**Candidates from crystals of space group Pm-3m for a required maximum atomic spin moment**

Candidates: 8 crystals of space group Pm-3m. Wanted: a maximum atomic spin moment of 1.308 μB, allowing 0.080 μB. Each is calculated in turn with PBEsol in SIESTA 5.4.2. From previous calculations, the density of states near the Fermi level of each candidate is as follows.

\begin{tabular}{lr}
\hline
candidate & DOS within 0.2 eV of the Fermi level (states/eV per atom) \\
\hline
TiCr3N4 & 0.64 \\
Co3SnC & 0.90 \\
Cr4C3N & 0.82 \\
Mn3AlC & 0.74 \\
Mn3PdN & 0.74 \\
ZnCo3C & 0.89 \\
V3CdN & 1.21 \\
Mn3ZnN & 0.78 \\
\hline
\end{tabular}

Guide for the search: among crystals of space group Pm-3m, the density of states near the Fermi level and the maximum atomic spin moment have mostly moved in opposite directions in earlier results, a higher density of states near the Fermi level going with a smaller maximum atomic spin moment.

Started with TiCr3N4. Its maximum atomic spin moment comes out at 2.425 μB.

Too high, so next a crystal with a higher density of states near the Fermi level: ZnCo3C (density of states near the Fermi level 0.89 states/eV per atom), which gives 0.290 μB.

Linear estimate from the last two results: target near a density of states near the Fermi level of 0.77 states/eV per atom. Closest remaining candidate is Mn3ZnN (0.78 states/eV per atom). Result: 1.283 μB.

Match found: this is the crystal that was looked for. Search closed.